## Looking through crystals that contain magnesium for a target Debye temperature

We look for a crystal among 8 crystals that contain magnesium whose Debye temperature is 386 K, within 10 K. The Debye temperature is calculated with PBEsol, using VASP, for one candidate after the other. Earlier calculations give the volume per atom for every candidate, as shown in the following table.

| candidate | structure | volume per atom (Å³) |
|---|---|---|
| MgZnCd2S4 | Pm | 22.791 |
| MgSiN2 | P3m1 | 10.867 |
| MgCdTe2 | P3m1 | 33.828 |
| Mg6Te5Se | Cm | 32.087 |
| Mg2TeSe | Pmn2_1 | 29.516 |
| CsKMg2F6 | Fm-3m | 13.689 |
| MgCdO2 | Pmmn | 11.284 |
| MgPdSb | half-Heusler | 20.502 |

We can narrow the search with a trend seen in earlier results for crystals that contain magnesium: those with a larger volume per atom mostly have a lower Debye temperature. For Mg6Te5Se, the first candidate, the calculated Debye temperature is 191 K. Too low. The next choice is MgZnCd2S4, with a smaller volume per atom of 22.791 Å³, and it yields 262 K. The value falls short of the target, so we go to a smaller volume per atom. For CsKMg2F6 (volume per atom 13.689 Å³), the result is 456 K. That is too high. Moving to a larger volume per atom, we take MgPdSb, whose volume per atom is 20.502 Å³. Its result is 268 K. The search ends without finding the crystal. As the rule guiding the search and the results so far suggest, its volume per atom should be between 13.689 Å³ and 20.502 Å³. No candidate that has not yet been tried lies in this interval. Of the crystals computed, CsKMg2F6 gave the closest value, 456 K.